Finding the biaxial strain in the (001) plane that gives Zr2SiGeS2 (P-4m2) a chosen maximum zone-centre phonon frequency without LO shift

We want the maximum zone-centre phonon frequency without LO shift of Zr2SiGeS2 (P-4m2) at 348.6 cm⁻¹, within 2.0 cm⁻¹. Calculations with PBEsol in VASP tell us which biaxial strain in the (001) plane achieves this. The answer has to come from a fixed set of settings, because runs are possible only at -1.6, -0.8, 0, +0.8 and +1.6 %.

We begin at 0 %, which gives 324.7 cm⁻¹. The result is below the target. To find the direction, we run at -0.8 % as well, and obtain 336.2 cm⁻¹.

A straight line through the last two runs reaches the target at about -1.66 %. The nearest available setting is -1.6 %, which gives 347.9 cm⁻¹. We are now within the tolerance, so no further run is needed. The search takes three runs in total.